At which biaxial strain in the (001) plane does the effective hole mass of Mo4Se7S (Pm) come to 1.007 mₑ, within 0.020 mₑ? This is determined here with r2SCAN+D3(BJ) calculations carried out in VASP. It should be kept in mind that the runs are restricted to the settings -3, -1.5, 0, +1.5 and +3 %.

As a starting point, a run at 0 % yields 0.893 mₑ.

This is too low, and a single run does not show which way the setting should move, so a second run is made at -1.5 %. It gives 1.010 mₑ. This is within the tolerance, and the search ends here after two runs.